For PtWS4 (P-6m2), we look for the biaxial strain in the (0001) plane that brings the volume per atom to 17.824 Å³, to within 0.050 Å³, using PBE+D3(BJ) calculations in GPAW. Runs can be done only at -2, -1, 0, +1 and +2 %, and at no other settings.

First up is 0 %, giving 18.030 Å³.

-1 % comes next, because the value is too high and stretching a crystal usually gives it more volume. This run gives 17.790 Å³.

That falls within tolerance, which finishes the search in two runs.

To hit 17.824 Å³ exactly, interpolation between the runs suggests about -0.86 %.